Target: density of SrTiO3 (Amm2) equal to 4.872 g/cm³, within 0.010 g/cm³. The biaxial strain in the (010) plane needed is found from PBE calculations in VASP 6.6.1. The available settings are limited to -2, -1, 0, +1 and +2 %.

Starting at +2 %, a value of 4.793 g/cm³ is found. The value so far is too low. Since stretching a crystal usually lowers its density, the next setting was taken on the side this indicates: 0 %, which gave 4.941 g/cm³. By a straight line through the two latest results, the target lies at about +0.9 %. The run at +1 %, nearest to it, gives 4.868 g/cm³. The result lies within the tolerance of the target, so the search was ended after three runs.